**Biaxial strain in the (001) plane needed for a chosen mean nearest-neighbour distance in SiC (Amm2)**

Goal: find the biaxial strain in the (001) plane that gives SiC (Amm2) a mean nearest-neighbour distance of 1.786 Å, to within 0.001 Å. Each run is a Tersoff calculation in LAMMPS 22 Jul 2025. The search is limited to 0, +1, +2 and +3 %. Runs at other settings are not possible.

A first calculation at +3 % returns 1.790 Å. The value so far is too high. Since stretching a crystal usually moves its atoms apart, the next setting is +2 %. It gives 1.786 Å. The value is close enough. The search ends after two runs.